### On the share of In replaced by Al needed for a given bulk modulus in In6As5P (Pm)

To find the share of In replaced by Al that brings the bulk modulus of In6As5P (Pm) to 70 GPa within 1 GPa, runs with PET-MAD-S 1.6 in UPET 0.3.1 are made at several settings. Runs could be performed at 16.7, 66.7, 83.3 and 100 % and at no other settings.

The first run, at 83.3 %, gives 67 GPa.
The value falls short of the target, and with only one run the direction is unknown. A second run at 16.7 % gives 59 GPa.
The last step went the wrong way, so the next run is at 100 %, on the other side. It gives 70 GPa.
That result is within the tolerance, and no further runs were needed.